### Which of the crystals with the wurtzite structure meets a target mean nearest-neighbour distance

The aim is to find, among 14 crystals with the wurtzite structure, one with a mean nearest-neighbour distance of 2.324 Å, give or take 0.030 Å. Candidates are calculated one by one with PBEsol in VASP.

Each candidate's mean atomic mass is already available. Here they are.

| candidate | mean atomic mass (u) |
|---|---|
| AgCl | 71.7 |
| AlSb | 74.4 |
| BiP | 120.0 |
| PtSi | 111.6 |
| PdO | 61.2 |
| CuH | 32.3 |
| WAs | 129.4 |
| PtTe | 161.3 |
| NiS | 45.4 |
| NbN | 53.5 |
| CuI | 95.2 |
| CuS | 47.8 |
| CoAs | 66.9 |
| LuSe | 127.0 |

For crystals with the wurtzite structure, earlier data suggest the mean atomic mass and the mean nearest-neighbour distance mostly rise together: a higher mean atomic mass usually means a larger mean nearest-neighbour distance. This steers the search.

We start with PdO. Its mean nearest-neighbour distance comes out at 1.942 Å. That is too low, so a crystal with a higher mean atomic mass is next: PtSi, whose mean atomic mass is 111.6 u. It gives 2.321 Å. That is a match, which ends the search after two runs.